Matching a wanted Debye temperature within crystals that contain lanthanum

Which of these 13 crystals that contain lanthanum has a Debye temperature of 204.29 K, within 6.00 K? The Debye temperature is calculated for one candidate at a time with PBEsol in the unnamed code. The table below gives the mean atomic mass of each candidate, which is known beforehand.

```
candidate            mean atomic mass (u)
LaZnSi (P6_3/mmc)                   77.46
LaMg2TaO6 (C2/m)                    46.45
LaFe2As2 (I4/mmm)                   80.09
LaZrN2 (R-3m)                       64.54
LaTaO4 (P2_1)                       63.98
LaPd5 (P6/mmm)                     111.83
La5Pb3Br (P6_3/mcm)                155.12
LaMg2Ge2 (P-3m1)                    66.56
La2SiGeO7 (Cm)                      44.59
Ba2LaTaO6 (C2/m)                    69.05
LaRuC (P4/nmm)                      84.00
LaAgSb2 (P4/nmm)                   122.58
LaCdGe (P6_3mc)                    107.98
```

For crystals that contain lanthanum, the mean atomic mass and the Debye temperature have mostly moved in opposite directions in earlier results. So we pick candidates with that in mind. For LaFe2As2, the first candidate, the calculation gives 365.12 K. The last result sits above the target. Next comes LaAgSb2, with its higher mean atomic mass of 122.58 u, and it gives 237.55 K. That is too high, so next is a crystal with a higher mean atomic mass. This is La5Pb3Br, at 155.12 u, and it gives 203.87 K. This is the one. No further candidates are needed.